For AlGa6Sb7 (Imm2), the band gap should come to 0.759 eV, within 0.020 eV, and the task is to find the pressure that does this. Calculations are made with r2SCAN in VASP 6.6.1. Runs are possible only at the following settings: 0, 1.5, 3 and 6 GPa.

At 0 GPa the result is 0.575 eV. The starting point was the extreme setting, and the value it produced was too low. Because no setting lies further out, the remaining candidates are all on one side. Running 3 GPa gives 0.821 eV. Between 0 GPa and 3 GPa the value passes the target, so 1.5 GPa is next. It gives 0.765 eV. The result is within the tolerance, so no further runs are needed. The search took three runs in total.